The aim is to find, among 8 crystals of space group C2/m that contain copper, one with a mean nearest-neighbour distance of 2.53 Å, to within 0.03 Å. The mean nearest-neighbour distance is calculated with r2SCAN in the unnamed plane-wave code, one candidate at a time.

Each candidate's mean atomic mass is known in advance:

\begin{tabular}{lr}
\hline
candidate & mean atomic mass (u) \\
\hline
Sr2CaMgCu4P4 & 51.5 \\
Sr2CaMgCu4As4 & 66.1 \\
Na2Cu4S3 & 44.0 \\
AlIn2Cu3O6 & 45.3 \\
ScAl2Cu3O6 & 32.1 \\
Sr2CaMgCu4Sb4 & 81.7 \\
Al2GaInCu4O8 & 38.8 \\
TaCu5 & 83.1 \\
\hline
\end{tabular}

Earlier results for crystals of space group C2/m that contain copper show that those with a higher mean atomic mass mostly have a larger mean nearest-neighbour distance, which guides the choice. The search starts with Sr2CaMgCu4Sb4, which gives 2.78 Å. That is too high. The next candidate has a lower mean atomic mass: Sr2CaMgCu4As4 (66.1 u), which gives 2.63 Å. Drawing a straight line through the last two points gives a mean atomic mass of roughly 55.7 u. Nearest among the rest is Sr2CaMgCu4P4 (51.5 u), yielding 2.55 Å. The result is close enough to the target, and the search among crystals stops here.